Using PBEsol in Quantum ESPRESSO, we calculate the band gap of 10 crystals of space group Pm in sequence until one reaches 0.25 eV within 0.05 eV. Before the calculations, each crystal structure was relaxed with PBE.

Each candidate's mean atomic mass, known in advance, is given in the table.

| candidate | mean atomic mass (u) |
|---|---|
| SiGe | 50.36 |
| Al8As7P | 48.21 |
| TaNbMo2As4 | 95.68 |
| GaIn2BN4 | 45.78 |
| HfWO5 | 63.19 |
| In8As7P | 92.12 |
| NiPt7Si8 | 103.06 |
| BaTiTe3 | 113.60 |
| Ga8As7P | 69.58 |
| BaSrTi2O6 | 41.67 |

Guided by earlier results for crystals of space group Pm, in which the band gap is mostly smaller where the mean atomic mass is higher, the search proceeds accordingly.

1. We start with HfWO5, which gives 0.69 eV.
2. To lower the result, the search moves to a higher mean atomic mass with Ga8As7P (69.58 u), which gives 0.23 eV.

After two runs, this crystal is identified as the one sought.